The task was to find, by calculation with PBEsol in VASP 6.6.1, the strain along [100] under uniaxial stress at which ZrHfO4 (P2_1/m) has a density of 8.505 g/cm³ within 0.007 g/cm³. Keep in mind that we can run it at -1, -0.5, 0, +0.5 and +1 %, and at no other setting.

The first setting tried was 0 %, and it gave 8.439 g/cm³. Up to now the value is too low. It is known that stretching a crystal usually lowers its density. Following that, the search moves on to -0.5 %, where the result is 8.472 g/cm³. The linear estimate from the two latest runs is about -1.00 %. At -1 %, the nearest setting available, the result was 8.505 g/cm³. This result is close enough to 8.505 g/cm³, so no further runs are needed. The search took three runs in total.